**Picking a crystal by its elastic constant C11 from crystals that contain aluminium**

One of 14 crystals that contain aluminium is wanted whose elastic constant C11 is 122.7 GPa within 10.0 GPa. The elastic constant C11 comes from PET-OMat-S runs in UPET, one crystal per run. Table: formation energy of each candidate, from earlier calculations.

| candidate | structure | formation energy (eV/atom) |
|---|---|---|
| TaAl2Co | P4/mmm | −0.25 |
| Al2In3Sb4N | R3m | 0.09 |
| AlSnAsSe | P4/mmm | −0.21 |
| Sc2AlGaN4 | R3m | −1.25 |
| Al2PdSi2 | P-3m1 | −0.07 |
| Al4CdPt | R-3m | −0.35 |
| Sc5Al2InN8 | I-4m2 | −1.34 |
| TaCrAl10 | P312 | −0.13 |
| ThAl8Cu4 | I4/mmm | −0.29 |
| TiAl2Ru3 | P-3m1 | −0.71 |
| Al3GaB2N6 | P31m | −1.03 |
| ScAlCdPt | F-43m | −0.54 |
| Al4CuIr | I422 | −0.41 |
| Al6AsN5 | P3m1 | −1.12 |

The formation energy serves as a guide here, since earlier results for crystals that contain aluminium show that a higher formation energy mostly comes with a lower elastic constant C11.

The calculation for Sc5Al2InN8, the first candidate, yields 238.1 GPa.

Since that is too high, Al3GaB2N6, with a higher formation energy of −1.03 eV/atom, is next. Result: 414.8 GPa.

Al3GaB2N6 gives a result further from the target than its formation energy would suggest. The formation energy is not all that counts, and the search goes on. Since that is too high, Al2In3Sb4N, with a higher formation energy of 0.09 eV/atom, is next. Result: 56.8 GPa.

A straight line through the last two results gives a target formation energy of about −0.12 eV/atom. TaCrAl10, at −0.13 eV/atom, is the closest one left and yields 180.5 GPa.

The linear estimate is a formation energy of about −0.03 eV/atom. Of the remaining candidates, Al2PdSi2 comes closest with −0.07 eV/atom, and it gives 121.1 GPa.

That is the crystal sought. Search complete after five runs.